Searching crystals that contain aluminium for a given effective electron mass

I ask which of 9 crystals that contain aluminium has an effective electron mass of 0.5 mₑ, within 0.1 mₑ, and calculate the effective electron mass for one candidate at a time with AM05 in VASP.

From earlier calculations, the candidates have the band gaps shown here.

| candidate | band gap (eV) |
|---|---|
| AlGaSe3 (Cm) | 0.68 |
| AlInSe2 (Pmn2_1) | 1.27 |
| TaAlGe2O6 (Fm-3m) | 2.03 |
| AlGa2N3 (P3m1) | 2.39 |
| AlGa2As3 (I-4m2) | 0.86 |
| LaLuAl2O6 (I-42m) | 3.86 |
| BaZrAl2O6 (P4/mmm) | 1.72 |
| Al2SiGeO7 (Cm) | 3.76 |
| LaYAl2O6 (Imm2) | 4.15 |

Earlier results for crystals that contain aluminium show that those with a larger band gap mostly have a larger effective electron mass, and I use this to guide the choice.

The first candidate is LaYAl2O6, and its effective electron mass comes out as 0.8 mₑ. Too high. I therefore pick AlGa2N3, whose band gap is smaller at 2.39 eV, and obtain 0.2 mₑ. Too low. I therefore pick LaLuAl2O6, whose band gap is larger at 3.86 eV, and obtain 0.7 mₑ. To bring the value down I take Al2SiGeO7, whose band gap of 3.76 eV is smaller. It yields 0.5 mₑ. With this result the crystal matches the target, and I stop.